## Adjusting the pressure to reach a wanted volume per atom in MgAlGaSe4 (I-4)

Exercise: find the pressure for which the volume per atom of MgAlGaSe4 (I-4) equals 24.2 Å³ to within 0.1 Å³. We use AM05, as implemented in VASP. Runs are possible only at the settings 0, 1, 2 and 4 GPa.

Start with a run at 4 GPa. This gives 23.1 Å³.

The value so far is too low. We know that pressure lowers the volume per atom. This tells us which side to search. The next setting is 1 GPa, and it gives 24.8 Å³.

A linear estimate from the last two runs gives about 2.1 GPa. The nearest setting we can use is 2 GPa. There the value is 24.2 Å³.

The value matches the target within the tolerance. The search is complete after three runs.